For HfSn3Se5S3 (Pm), I need the biaxial strain in the (001) plane that brings the volume per atom to 24.29 Å³, within 0.04 Å³. The runs use PBE+D3(BJ) in VASP 6.6.1. The available settings are -2.25, -1.5, -0.75 and 0 %, and nothing in between.

The first run, at −0.75 %, gives 24.15 Å³.

The value so far is too low. Since stretching a crystal usually gives it more volume, I moved to 0 %, which gave 24.37 Å³.

Neither −0.75 % nor 0 % is within the tolerance, although the target falls between their results. Closest: 0 %, giving 24.37 Å³. Linear interpolation puts 24.29 Å³ at about −0.27 %.